We want to find the share of Ge replaced by As at which the lattice parameter c of Si3Ge2C (Cm) comes to 8.5769 Å, to within 0.0040 Å, and use PBEsol calculations in the unnamed plane-wave code for this purpose. Runs exist for 0, 8.33, 12.5 and 25 % and for no other settings, so the question has to be answered on this grid.

The search begins at 12.5 %, where the value is 8.5079 Å.

That is too low, and a single run does not show which way to move, so a second run follows at 25 %. It gives 8.5010 Å.

That step went in the wrong direction. A run on the other side, at 8.33 %, yields 8.5293 Å.

The change was in the right direction, yet too small. Going further, to 0 %, gives 8.5789 Å.

The result therefore meets the target of 8.5769 Å within the tolerance, and we end the search.